We want the share of Si replaced by Sb at which ZrTi2TaSi8 (Pmm2) has a density of states near the Fermi level of 0.352 states/eV per atom. A deviation of up to 0.005 states/eV per atom is acceptable. The calculations use r2SCAN in VASP 6.6.1. Runs are available only at 0, 3.12, 6.25 and 12.5 %.

The starting point is 6.25 %. There the value is 0.372 states/eV per atom. Too high so far. We cannot yet tell which way to move. The second run, at 12.5 %, yields 0.441 states/eV per atom. A linear estimate from the last two runs points to about 4.4 %. The closest setting we can use is 3.12 %. The result there is 0.353 states/eV per atom. That result is close enough to the target of 0.352 states/eV per atom. The search stops here.